We require a crystal, from 10 crystals of three elements, whose band gap is 1.6 eV (tolerance 0.2 eV). Each candidate is calculated in turn with VASP 6.6.1 at the HSE03 level. All structures were first relaxed at the PBEsol level.

For guidance, the mean atomic mass of each candidate, already known, is tabulated below.

<table>
<tr><th>candidate</th><th>structure</th><th>mean atomic mass (u)</th></tr>
<tr><td>Sc3GaO6</td><td>R3</td><td>30.1</td></tr>
<tr><td>ZrGeO4</td><td>P4/nbm</td><td>38.0</td></tr>
<tr><td>Cu2SnS3</td><td>Imm2</td><td>57.0</td></tr>
<tr><td>TiPtSi</td><td>Pnma</td><td>90.3</td></tr>
<tr><td>AlInO3</td><td>R32</td><td>38.0</td></tr>
<tr><td>ZrTiO4</td><td>C2</td><td>33.8</td></tr>
<tr><td>CdHgS2</td><td>R3m</td><td>94.3</td></tr>
<tr><td>GaInAs2</td><td>P3m1</td><td>83.6</td></tr>
<tr><td>CsCuS2</td><td>Cmcm</td><td>65.1</td></tr>
<tr><td>Sr3SbN</td><td>Pm-3m</td><td>79.7</td></tr>
</table>

For crystals of three elements, previous results indicate that the band gap is mostly smaller where the mean atomic mass is higher. The choice of the next candidate follows this trend.

1. The first calculation, for ZrGeO4, yields 5.1 eV.
2. Since the value is too high, the search moves to a higher mean atomic mass and takes Sr3SbN (79.7 u), which yields 0.7 eV.
3. The straight line through the two latest results meets the target at a mean atomic mass of about 71.2 u. Among the remaining crystals CsCuS2, with 65.1 u, is closest, and its result is 1.5 eV.

That identifies the crystal sought. The search is complete after three runs.